Goal: find which of 12 crystals of space group P-4m2 has a density of 5.74 g/cm³, within 0.10 g/cm³. We calculate the density one candidate at a time with AM05 in SIESTA. We already have the mean atomic mass of each candidate, listed here:

\begin{tabular}{lr}
\hline
candidate & mean atomic mass (u) \\
\hline
AlBP2 & 24.93 \\
YGaN2 & 46.66 \\
GaAlAs2 & 61.64 \\
Hf2SiGeO8 & 48.81 \\
Pb2SeS & 131.36 \\
CdHgS2 & 94.28 \\
YGaAs2 & 77.12 \\
Zn2SeO & 56.43 \\
CuAgBr2 & 82.81 \\
ZnCdTe2 & 108.25 \\
GaInAs2 & 83.60 \\
TaVO4 & 49.31 \\
\hline
\end{tabular}

The choice follows a trend from earlier results: in crystals of space group P-4m2, the mean atomic mass and density mostly rise together, so a higher mean atomic mass points to a higher density.

YGaAs2 goes first, with a density of 4.55 g/cm³.

That is too low, so we move to a crystal with a higher mean atomic mass: ZnCdTe2, at 108.25 u. It gives 5.59 g/cm³.

Below target, so a higher mean atomic mass is next: Pb2SeS (131.36 u) gives 5.79 g/cm³.

That matches 5.74 g/cm³, and the search ends with this crystal after three runs.